The task was to find, by calculation with r2SCAN in VASP, the strain along [001] under uniaxial stress at which Ta3NbC4 (C2/m) has a density of 12.647 g/cm³ within 0.007 g/cm³. I should say that runs are possible at -0.5, 0, +0.5 and +1 % and at nothing in between.

The first run, at 0 %, gave 12.700 g/cm³. The value so far is too high. Since stretching a crystal usually lowers its density, the next setting belongs on the side that corrects this, so I tried +0.5 %, which gives 12.668 g/cm³. The linear estimate from the two latest runs is about +0.83 %. At +1 %, the nearest setting available, the result was 12.635 g/cm³. The closest result comes from +1 %, at 12.635 g/cm³, and it still lies outside the tolerance. The target of 12.647 g/cm³ sits between the results for +0.5 % and +1 %, two neighbouring settings, and a straight line between those results would reach it at about +0.82 %.